It was to be determined at which pressure the density of Ga3AlN4 (P3m1) comes to 5.383 g/cm³ within 0.020 g/cm³. Calculations were performed with GPAW at the PBE level. Runs are available at 0, 5, 10 and 20 GPa only.

The first run, at 0 GPa, gave 5.142 g/cm³. A value that is too low has been obtained up to this point. Since pressure raises the density, the setting 10 GPa is selected next, and the result is 5.394 g/cm³. This lies within the tolerance, and the search is ended.